The aim here is to find the strain along [001] under uniaxial stress at which SrTiO3 (cubic perovskite) has a volume per atom of 11.89 Å³, to within 0.01 Å³, using r2SCAN+D3(BJ) in the unnamed plane-wave code. Runs can be carried out at 0, +1, +2 and +3 % but not in between or beyond these settings.

A first calculation at 0 % yields 11.82 Å³. It is well established that stretching a crystal usually gives it more volume. With the current value too low, the sensible next choice is +1 %, and it yields 11.88 Å³. With the result inside the tolerance around the target of 11.89 Å³, the search is complete.